**Share of Al replaced by Si that gives AlRu (CsCl type) the wanted density of states near the Fermi level**

Calculations with PBEsol in VASP 6.6.1 are used to find a suitable share of Al replaced by Si for AlRu (CsCl type). The target is a density of states near the Fermi level of 0.735 states/eV per atom. The tolerance is 0.030 states/eV per atom. The available settings are limited to 0, 25, 50, 75 and 100 %.

Run one uses 75 %. It yields 0.248 states/eV per atom. Since the value is too low, the setting has to change. Which way to change it is unknown after one run. The run at 100 % gives 0.149 states/eV per atom. The last step increased the distance to the target. The next setting, 50 %, lies on the other side. The calculation gives 0.391 states/eV per atom. The value approached the target but did not reach it. The setting is moved further, to 25 %. There the value is 0.577 states/eV per atom. The last two results define a straight line. This line meets the target at about 4 %. The next run uses the nearest setting, 0 %, and gives 0.739 states/eV per atom. This value lies within the tolerance. The search is complete after five runs.